Among 8 crystals that contain silicon, one was sought with a minimum direct gap of 1.800 eV, within 0.200 eV. The HLE16 calculations, run in VASP 6.6.1, took one candidate at a time. Before these calculations, the crystal structures had been relaxed with r2SCAN. For each candidate, the mean atomic mass was known beforehand:

```
candidate,mean atomic mass (u)
SiGe (zinc blende),50.4
Si4Sn (C2/m),46.2
Si4Ge (C2/m),37.0
Sc2SiSnO7 (Cm),31.7
SiGe (P-6m2),50.4
SiC2N4 (Pn-3m),15.4
SiC (zinc blende),20.0
SiC (P6_3mc),20.0
```

Earlier results for crystals that contain silicon showed that those with a higher mean atomic mass mostly had a smaller minimum direct gap, and this guided the choice.

The calculation for SiGe (P-6m2), the first candidate, gave 0.939 eV. The result fell short, so a crystal with a lower mean atomic mass came next. Si4Sn, at 46.2 u, gave 1.060 eV. Since the value was below the target, Si4Ge was tried next, with a lower mean atomic mass of 37.0 u. The result was 1.705 eV. With that result, the search had found its crystal after three runs.